The task: find one of 14 crystals that contain antimony whose Debye temperature is 309.55 K, within 3.00 K. We calculate candidates one by one with PET-MAD-S 1.6 in UPET.

Earlier calculations give the mean nearest-neighbour distance of each candidate. The table lists them.

```
candidate              mean nearest-neighbour distance (Å)
Al3Sb2As (I-4m2)                                     2.586
InB2Sb3 (Imm2)                                       2.378
LiZnSb (half-Heusler)                                2.742
Sr6BiSbN2 (Fm-3m)                                    2.815
Al4InSb2As3 (Cm)                                     2.522
Ga5InSb6 (P3m1)                                      2.668
Be2SiSnSb3As (P1)                                    2.402
AlGa7Sb4As4 (Pm)                                     2.519
AlGaIn4Sb2As4 (P3m1)                                 2.581
GaInB2Sb2P2 (P3m1)                                   2.171
In4SbAsP2 (Pmm2)                                     2.616
In7Sb2As4P (R3m)                                     2.647
Al7Sb5As2 (R3m)                                      2.583
Al2In8SbAs3P6 (Pm)                                   2.538
```

Earlier data on crystals that contain antimony show a trend. Those with a larger mean nearest-neighbour distance mostly have a lower Debye temperature. We let this trend guide the search.

First we calculate Al4InSb2As3. We get 298.79 K.

Below the target. Next comes AlGa7Sb4As4, with a smaller mean nearest-neighbour distance of 2.519 Å. It gives 288.70 K.

Here the guide does not hold. AlGa7Sb4As4 moves away from the target, so the mean nearest-neighbour distance is not the whole story. We go on. We need a higher value, so we move to a smaller mean nearest-neighbour distance. Be2SiSnSb3As has 2.402 Å and gives 310.01 K.

That matches the target of 309.55 K, and we stop here after three runs.